**The strain along [100] under uniaxial stress at which ZrTiCN (P4/mmm) reaches a chosen Fermi velocity**

At which strain along [100] under uniaxial stress does ZrTiCN (P4/mmm) have a Fermi velocity of 6.435 ×10⁵ m/s, within 0.006 ×10⁵ m/s? To find out, we run r2SCAN calculations in VASP 6.6.1 at several settings. Here the available settings are -1.5, 0, +1.5 and +3 %, and results exist for no others.

A first calculation at 0 % yields 6.410 ×10⁵ m/s. The value is below the target, but one run alone does not show the direction, so we try +1.5 % next and obtain 6.376 ×10⁵ m/s. The linear estimate from the last two runs is about -1.1 %, so the next run is at the nearest available setting, -1.5 %. It gives 6.432 ×10⁵ m/s. This is within the tolerance, so the search ends here after three runs.